Control of electronic permittivity in Cs2TeCl6 (Fm-3m) by pressure

The objective is an electronic permittivity of 3.877 for Cs2TeCl6 (Fm-3m), to within 0.030, by adjusting the pressure. Each run is a PBEsol calculation in the unnamed plane-wave code. Calculations are available only at the following settings: 0, 1, 2 and 3 GPa.

The starting point is 0 GPa. The result there is 3.388.

The first run, at the extreme setting, fell short of the target. The search is thus confined to one side, and the next run, at 2 GPa, gives 3.863.

This is within the tolerance of the target, and the search ends.